# Rh (fcc): finding the right share of Rh replaced by V for a target lattice parameter a

At which share of Rh replaced by V does the lattice parameter a of Rh (fcc) come to 3.8436 Å, give or take 0.0007 Å? We answer this with CHGNet 0.3.0 runs in the chgnet package. The available settings are limited to 0, 3.7, 6.25 and 12.5 %, and the answer must be sought among these.

We started at 0 % and got 3.8473 Å. Since the first run already used an extreme setting and its value was too high, the search can only move one way. 3.7 % is next and gives 3.8439 Å. Good enough. At 3.7 % the result is 3.8439 Å, so we stop here after two runs.